The task is to find the biaxial strain in the (111) plane that gives SrH2 (fluorite) a strain normal to the plane of 1.4 %. The result may differ from the target by 0.1 %. Each run uses PBE in VASP. Calculations are available only at -2.4, -1.2, +1.2 and +2.4 %.

At +2.4 %, the first run gives −1.3 %. The last value was too low. It is known that a crystal that is stretched in a plane usually gets thinner across it. We therefore try +1.2 %. With this setting the result is −0.7 %. The last two runs define a straight line. That line meets the target at about −3.0 %. The next run is at the nearest available setting, −2.4 %, and gives 1.4 %. This value, 1.4 % at −2.4 %, lies within the tolerance. The search ends here after three runs.